At which biaxial strain in the (001) plane does the mean nearest-neighbour distance of LaH2 (fluorite) reach 2.449 Å, within 0.001 Å? Calculations with PET-MAD-S 1.6 in UPET 0.3.1 are used to find out. Runs can be done only at -1, -0.5, 0, +0.5 and +1 %, and at no other settings.

The search opens with a run at 0 %. The result is 2.457 Å. The value so far is too high. Since stretching a crystal usually moves its atoms apart, the next run uses −0.5 %, which gives 2.452 Å.

A straight line through the last two runs reaches the target at about −0.80 %. The nearest available setting is −1 %, which gives 2.447 Å. Between −1 % and −0.5 %, two adjacent settings, the result passes 2.449 Å, yet neither one lands within tolerance. The nearest is −1 %, giving 2.447 Å. A linear estimate places the crossing near −0.80 %.